**Target volume per atom of CsO2 (I4/mmm) and the corresponding biaxial strain in the (001) plane**

This memo sets out a search for the biaxial strain in the (001) plane giving CsO2 (I4/mmm) a volume per atom of 23.081 Å³ within 0.080 Å³, using r2SCAN calculations in VASP 6.6.1. Only the settings -1.2, 0, +1.2 and +2.4 % are available for calculation.

The initial run was made at +1.2 % and gave 23.585 Å³.

Because stretching a crystal usually gives it more volume, a value that is too high points towards 0 %. That setting is run next and yields 23.084 Å³.

This meets the target of 23.081 Å³ within tolerance. The search is complete after two runs.